### Setting the density of GeO2 (rutile) by varying the biaxial strain in the (001) plane

We look for the biaxial strain in the (001) plane that brings the density of GeO2 (rutile) to 5.69 g/cm³, allowing a tolerance of 0.02 g/cm³. The calculations use PBE in VASP. Calculations are available only at -1.5, 0, +1.5 and +3 %, so the answer has to be one of these settings.

A first calculation at -1.5 % yields 6.06 g/cm³.

Because stretching a crystal usually lowers its density and the current value is too high, the search moves to 0 %. The result there is 5.94 g/cm³.

The linear estimate from the last two runs is about +3.1 %. The nearest setting we can use is +3 %, giving 5.69 g/cm³.

That is close enough to 5.69 g/cm³, and the search stops after three runs.